Calculations with SIESTA 5.4.2, using PBEsol, are performed candidate by candidate in order to find which of 10 crystals of space group I4/mmm has an effective hole mass of 2.13 mₑ, within 0.07 mₑ. Earlier calculations give the band gap of each candidate, as listed in the table below.

```
candidate  band gap (eV)
Li2CN2             3.767
Ba2ZnN2            0.415
K2SnF4             2.288
BaO2               2.126
Sc3In2N5           0.395
K5Ca2P3            0.601
Pb5Te4S            0.379
Ba3Y2O6            2.597
K2Na3Cl5           4.890
Ba3Sc2O6           2.001
```

Earlier results for crystals of space group I4/mmm show that those with a larger band gap mostly have a larger effective hole mass, and this guides the choice of candidate.

For Li2CN2, the first crystal calculated, the effective hole mass is 1.15 mₑ. To raise the result, a candidate with a larger band gap is needed, and K2Na3Cl5 (4.890 eV) is calculated next, giving 2.15 mₑ. This crystal therefore meets the requirement, and the search is complete.